Question: at which biaxial strain in the (001) plane does the volume per atom of CaCl2 (fluorite) reach 25.855 Å³, within 0.060 Å³? Answered by calculations with PBE+D4 in CP2K 2026.2. Given: calculations can be carried out at 0, +1, +2 and +3 % and at no intermediate or further setting.

The first run is at 0 % and gives 25.040 Å³. It is known that stretching a crystal usually gives it more volume. With the value too low, the search moves to +1 %, which gives 25.455 Å³. The linear estimate is about +2.0 %, and the nearest setting available is +2 %. It gives 25.880 Å³. This is close enough to the target, and the search ends here after three runs.